Among 9 crystals that contain arsenic, one with a mean nearest-neighbour distance of 2.432 Å, within 0.010 Å, was sought. Candidates were calculated one after another with SevenNet-l3i5+D3(BJ) in SevenNet. The table below gives the known mean atomic mass of every candidate.

| candidate | mean atomic mass (u) |
|---|---|
| AlInSbAs (R3m) | 84.62 |
| Al4GaAs5 (I-4) | 55.23 |
| Ga4SbAs2P (Amm2) | 72.68 |
| Al5SbAs2P2 (Imm2) | 46.85 |
| SnPbAs2 (R3m) | 118.94 |
| In2SbAs (P-4m2) | 106.58 |
| Al4SbAs3 (Cm) | 56.81 |
| Cu3AsSe3 (R3c) | 71.78 |
| GaIn5Sb3As3 (Cm) | 102.82 |

Earlier results for crystals that contain arsenic showed that those with a higher mean atomic mass mostly had a larger mean nearest-neighbour distance. This trend guided the choice of candidates. The first calculation, for In2SbAs, returned 2.725 Å. The result lay above the target. The next candidate, Al5SbAs2P2, had a lower mean atomic mass (46.85 u) and gave 2.430 Å. With this result inside the tolerance, the crystal was identified and no further candidates were examined. The search used two runs.